**Shear modulus as the selection criterion among crystals with the half-Heusler structure**

Among 12 crystals with the half-Heusler structure, one with a shear modulus of 30.5 GPa, within 2.0 GPa, was sought. Candidates were calculated one after another with PET-MAD-S 1.6 in UPET 0.3.1.

For reference, the candidates' formation energies from earlier calculations were as follows.

| candidate | formation energy (eV/atom) |
|---|---|
| PdPtSi | -0.732 |
| ZrPtGe | -1.101 |
| YInPd | -0.756 |
| HfPtSi | -1.086 |
| NaBeAs | -0.219 |
| InPtSn | -0.569 |
| AlGaAu | -0.347 |
| YPdBi | -1.073 |
| InAgAu | -0.077 |
| LiScSn | -0.397 |
| InIrAs | -0.141 |
| LiZnP | -0.669 |

The choice of candidates followed a trend seen in earlier results for crystals with the half-Heusler structure: where the formation energy was higher, the shear modulus was mostly lower.

The search began with InIrAs, which gave 15.4 GPa. Since the value fell short of the target, LiScSn was chosen for its lower formation energy of -0.397 eV/atom. Its result was 27.2 GPa. Linear estimate of the formation energy at the target: about -0.469 eV/atom. Nearest remaining candidate: InPtSn (-0.569 eV/atom). Result: 28.7 GPa. This was the crystal sought, and the search for 30.5 GPa ended after three runs.